**Finding the biaxial strain in the (0001) plane that gives ScAlGa2O6 (R3) a target density**

This search asks at which biaxial strain in the (0001) plane the density of ScAlGa2O6 (R3) reaches 5.408 g/cm³, within 0.007 g/cm³. LDA calculations in CP2K answer it. A run is possible at -2.25, -1.5, -0.75 and 0 %, and at no setting in between or beyond.

At 0 %, the first calculation yields 5.310 g/cm³. So far the result is too low. Because stretching a crystal usually lowers its density, the next run uses −1.5 % and obtains 5.407 g/cm³. The target, 5.408 g/cm³, is reached within the tolerance, and the search stops.